**Tuning the Fermi velocity of Rh (fcc) by pressure**

The question is at which pressure the Fermi velocity of Rh (fcc) comes to 6.337 ×10⁵ m/s to within 0.020 ×10⁵ m/s. It is answered by calculations with LDA in Elk. The structures used here come from an earlier relaxation carried out with r2SCAN. The protocol allows calculations at 0, 5, 10 and 15 GPa and at no intermediate or further settings.

Run 1, at 0 GPa, gives 6.058 ×10⁵ m/s.

Since the result at the extreme setting was already too low, the search continues on the one remaining side with 5 GPa, which gives 6.202 ×10⁵ m/s.

A straight line through the last two runs reaches the target at about 9.7 GPa. The nearest available setting is 10 GPa, which gives 6.335 ×10⁵ m/s.

This is within the tolerance, and the search ends.

All calculations performed are summarised in the following table, in chronological order.

| pressure (GPa) | mean Fermi velocity (×10⁵ m/s) |
|---|---|
| 0 | 6.058 |
| 5 | 6.202 |
| 10 | 6.335 |